Searching crystals of three elements for a given density

Out of 13 crystals of three elements, which one has a density of 5.881 g/cm³, to within 0.200 g/cm³? I calculated the candidates one by one with PBEsol in SIESTA.

For each candidate, the known mean atomic mass is given in the following table.

```
candidate     structure  mean atomic mass (u)
TiTaW2             Pmmm                   149
Al5Sb4As             Cm                    70
YNiBi      half-Heusler                   119
GaAuTe2            R-3m                   130
Ti2TaCo3         P4/mmm                    76
MgZn2O3            C2/m                    34
Ca2PCl             R-3m                    37
In3As2P            P3m1                    88
In2SbAs            P3m1                   107
LiInO2             Cmmm                    38
Al2GaN3            P3m1                    28
VGe2B              P3m1                    52
ScCo2Si2         I4/mmm                    44
```

To choose the next candidate, it helps that for crystals of three elements a higher mean atomic mass has mostly gone with a higher density in earlier results.

The first candidate, Ti2TaCo3, gives 9.727 g/cm³. Since the result is too high, I moved to a crystal with a lower mean atomic mass, namely Al2GaN3 (28 u), which gives 4.221 g/cm³. Drawing a straight line through the last two points, the target corresponds to a mean atomic mass near 42 u. The nearest remaining crystal is ScCo2Si2 (44 u), which gives 5.447 g/cm³. The linear estimate from the last two results is a mean atomic mass of roughly 50 u. VGe2B, with 52 u, is the closest of those left, and its result is 5.747 g/cm³. So this is the one, and the search ends after four runs.